Finding a crystal with a chosen formation energy among crystals that contain gold

To find which of 14 crystals that contain gold has a formation energy of -0.432 eV/atom within 0.060 eV/atom, candidates are calculated one at a time with PBE+U in VASP. Below, each candidate is listed with its mean atomic mass, which is known beforehand.

```
candidate     structure  mean atomic mass (u)
Sr2Gd2Mg9Au7      P-4m2                104.36
Ca4GdAu2            P-1                101.64
Gd3Au6Si2Sn3       Pmmn                147.56
Na3GdIn6Au2    P6_3/mmc                109.09
MgCrAu2F7          Imma                 54.84
Gd3AuB4            Immm                 89.00
Gd2AlAu7P3        I-4m2                139.48
Sr2CoAu2O6       I4/mmm                 65.83
GdZnAlAu2          Cmme                128.71
LaGd2Al4Au4        Immm                122.66
V2CrAu3O6          C2/m                 70.07
EuAl7Au3           R-3c                 84.70
V2Ag3AuO6            Pc                 59.87
Gd2Cd11Au        Pmc2_1                124.86
```

Among crystals that contain gold, a higher mean atomic mass has mostly gone with a higher formation energy in earlier results, and the search uses this as a guide.

First, Sr2CoAu2O6 is calculated. Its formation energy is -1.547 eV/atom. Too low, so LaGd2Al4Au4 is tried next, with a higher mean atomic mass of 122.66 u. Its result is -0.675 eV/atom. On a straight line through the two latest results, the target corresponds to a mean atomic mass near 138.50 u. Next is Gd2AlAu7P3, the closest of those left at 139.48 u. It gives -0.439 eV/atom. This crystal is the one that was looked for, so the search ends after three runs.